The question is which of 15 crystals of space group C2/m has a formation energy of -2.82 eV/atom, within 0.10 eV/atom. The formation energy is calculated for one candidate at a time with MACE-MPA-0+D3(BJ) in MACE. The mean atomic mass is already known for each candidate and is listed below.

| candidate | mean atomic mass (u) |
|---|---|
| Y2Sc2AlN5 | 36.47 |
| Ca2TaBiO6 | 56.61 |
| ZrHf4Se10 | 106.33 |
| Ga2O3 | 37.49 |
| La2LuAlO6 | 57.58 |
| AlCuBr4 | 68.36 |
| Mg2ZnCdS4 | 44.33 |
| Bi2Sb2Te3Se3 | 128.12 |
| Al2O3 | 20.39 |
| LuScO3 | 53.58 |
| Sr2TaBiO6 | 66.12 |
| InAuI4 | 136.56 |
| Sc2O3 | 27.58 |
| In2O3 | 55.53 |
| Sc4InN5 | 36.47 |

Previous calculations on crystals of space group C2/m mostly show a higher formation energy for those with a higher mean atomic mass. The search was guided accordingly.

First, AlCuBr4 is tried, giving -1.01 eV/atom. Too high a value is found, so the search moves to a lower mean atomic mass. For Al2O3, with 20.39 u, -3.23 eV/atom is obtained. Following a straight line through the last two results, a mean atomic mass of about 29.25 u should fit. Sc2O3, with 27.58 u, is the nearest remaining and gives -3.71 eV/atom. The rule of thumb is not followed by Sc2O3, whose result lies further from the target. Other factors than the mean atomic mass must play a part, and the search is continued. Since the value is too low, a higher mean atomic mass is looked for. LuScO3 (53.58 u) is chosen and gives -3.78 eV/atom. The result for LuScO3 moved away from the target, against the rule of thumb, so the mean atomic mass is not all that counts. The search is continued. With the result below the target, Sr2TaBiO6 is calculated next, as its mean atomic mass of 66.12 u is higher. This yields -2.78 eV/atom. This crystal matches the target of -2.82 eV/atom within the tolerance and is taken as the result of the search.